At which biaxial strain in the (110) plane does the density of LiNiO2 (P4/mmm) come to 4.737 g/cm³, within 0.007 g/cm³? We determine this with SevenNet-0 in SevenNet. The available settings are -0.75, 0, +0.75 and +1.5 %, and no others.

We start at 0 % and obtain 4.792 g/cm³. So far the result is too high, and stretching a crystal usually lowers its density. The search therefore continues with +0.75 % and obtains 4.756 g/cm³. We move further in the same direction, to +1.5 %, since the last step falls short. This yields 4.721 g/cm³. The target of 4.737 g/cm³ lies between the results for +0.75 % and +1.5 %, two neighbouring settings, but neither result falls within the tolerance. The closer of the two is +1.5 %, with 4.721 g/cm³. A straight line between both results reaches the target at about +1.16 %.

The following table gathers all runs from this section in the order of their execution.

```
strain (%)  density (g/cm³)
0                     4.792
0.75                  4.756
1.5                   4.721
```